# Mean nearest-neighbour distance of CoNiPd (P3m1) as a function of biaxial strain in the (11-20) plane

The task is to find the biaxial strain in the (11-20) plane at which CoNiPd (P3m1) has a mean nearest-neighbour distance of 2.476 Å, within 0.002 Å. The runs use PBEsol in VASP 6.6.1. Only the following settings are available: -3, -1.5, 0, +1.5 and +3 %.

A first calculation at 0 % yields 2.469 Å.

Because stretching a crystal usually moves its atoms apart and the current value is too low, the next setting to try is +3 %. This yields 2.477 Å.

The target was 2.476 Å. This result is within the tolerance, so the search ends.